The task is to find a crystal with an effective electron mass of 1.58 mₑ, within 0.01 mₑ, among 10 crystals that contain cadmium. Each candidate is calculated separately with PBE in FLEUR MaX-R8.1. The structures used here come from an earlier relaxation with PBEsol. The table below lists the band gap of each candidate, as known from earlier calculations.

```
candidate     structure  band gap (eV)
CdSe        zinc blende            0.6
Mg2ZnCdS4          R-3m            1.3
CdPb3F8           Pm-3m            4.2
CdSiCS             P3m1            0.7
MgCdHgSe3          P3m1            0.3
Ga3InCd2O8         R-3m            1.4
Mg3Cd2O5           Immm            1.5
MgCdHgTe3          P3m1            0.4
CaZn2CdO4          Amm2            0.9
Mg2ZnCdSe4         R-3m            0.5
```

The choice is guided by a trend seen in earlier results for crystals that contain cadmium. In these, the effective electron mass is mostly larger where the band gap is larger.

The search starts with Ga3InCd2O8. The result is 0.19 mₑ.

Too low a result points to a crystal with a larger band gap. The choice is CdPb3F8, with 4.2 eV. It yields 1.58 mₑ.

With this result the target is met within the tolerance. This crystal is the answer, and the search took two runs.